Search of crystals that contain nitrogen for a set value of minimum direct gap

The aim is to find which of 14 crystals that contain nitrogen has a minimum direct gap of 1.650 eV, to within 0.100 eV. The minimum direct gap is calculated with WC in Quantum ESPRESSO 7.5, one candidate at a time. Before these calculations, the crystal structures were relaxed with PBEsol.

Known values of mean atomic mass for the candidates are as follows.

```
candidate,mean atomic mass (u)
GaInN2 (R-3m),53.1
Si3Ge3N8 (Pm),29.6
Sc2InN3 (Immm),41.1
GaAl3N4 (I-42m),25.8
Al2GaN3 (Immm),27.6
MgMoN2 (P6_3/mmc),37.1
AlB3N4 (Pm),14.4
Sc2Al3In2N7 (Cm),35.6
Ga2InN3 (I-4m2),49.4
ScGaIn2N4 (P-42m),50.0
B3P2N (P3m1),18.1
YAl2N3 (Immm),30.8
AlN (zinc blende),20.5
YScInN3 (Imm2),48.5
```

In earlier results for crystals that contain nitrogen, a smaller minimum direct gap was mostly found where the mean atomic mass was higher. This relation, limited to crystals that contain nitrogen, is used to select candidates. For YScInN3, the first candidate, the minimum direct gap comes out at 1.462 eV. Too low, so the search moves to a lower mean atomic mass. Sc2InN3, at 41.1 u, yields 1.607 eV. The crystal sought has therefore been found, after two runs.